We look for the strain along [010] under uniaxial stress at which FeCoNiPt (Pmmm) has a uniaxial stress of 1.862 GPa, within 0.400 GPa. All runs use PBEsol in VASP. Only the settings -2, -1, +1 and +2 % are available for runs.

We start at -2 % and obtain -3.359 GPa.

So far the result is too low, and more stretching needs more tensile stress. The search therefore moves to +1 %, giving 1.807 GPa. This is close enough to the target, and the search ends after two runs.